The following runs, performed with PBE in the unnamed code, seek the biaxial strain in the plane normal to [111] that brings the energy above the undeformed crystal of BaTiO3 (cubic perovskite) to 18 meV/atom, with a tolerance of 1 meV/atom. Calculations are available only at the following settings: -2.5, -2, -1.5, -1 and -0.5 %.

The first run, at -1 %, gives 3 meV/atom. So far the result is too low. It is known that the energy rises as the crystal is deformed further. The search therefore moves to -2 %, which yields 12 meV/atom. Since the value approached the target without reaching it, the next setting, -2.5 %, lies further in the same direction. The result is 19 meV/atom. The search concludes after three runs: at -2.5 % the 18 meV/atom target is met, with 19 meV/atom.

The following table records every run discussed here, in the sequence of execution.

\begin{tabular}{lr}
\hline
strain (\%) & energy above the undeformed crystal (meV/atom) \\
\hline
-1 & 3 \\
-2 & 12 \\
-2.5 & 19 \\
\hline
\end{tabular}